Search across 12 crystals that contain lanthanum. Target minimum direct gap: 3.849 eV ± 0.100 eV. Each candidate is run with vdW-DF-cx in SIESTA 5.4.2. Structures were relaxed beforehand with PBE.

Known mean atomic mass for each candidate:

| candidate | structure | mean atomic mass (u) |
|---|---|---|
| RbKLa2Te4 | C2/m | 114 |
| La3AlO6 | R-3 | 54 |
| LaSc2GaO6 | R3 | 39 |
| La2ZrS2N2 | P-6m2 | 66 |
| La3TaO7 | Cmmm | 65 |
| La3LuO6 | R-3 | 69 |
| LaYTa2O8 | P2 | 60 |
| La3ScO6 | R-3 | 56 |
| LaYAl2O6 | P4/mmm | 38 |
| La3YO6 | R-3 | 60 |
| La4S3N2 | Pnnm | 76 |
| La2HfPbO6 | R-3 | 76 |

Earlier results on crystals that contain lanthanum show a trend: where mean atomic mass is higher, minimum direct gap is mostly smaller. Candidates are chosen with this in mind. RbKLa2Te4 is run first and gives 1.752 eV. This lies below the target. A crystal with a lower mean atomic mass is tried next: La4S3N2, at 76 u. The result is 1.639 eV. La4S3N2 goes the wrong way. Mean atomic mass alone does not decide the outcome. Result too low. Next candidate LaSc2GaO6, mean atomic mass 39 u, lower than before. Result 4.361 eV. The result is above target, so La3AlO6, with a higher mean atomic mass of 54 u, is next. It gives 3.902 eV. This crystal meets the target within tolerance. The search stops here.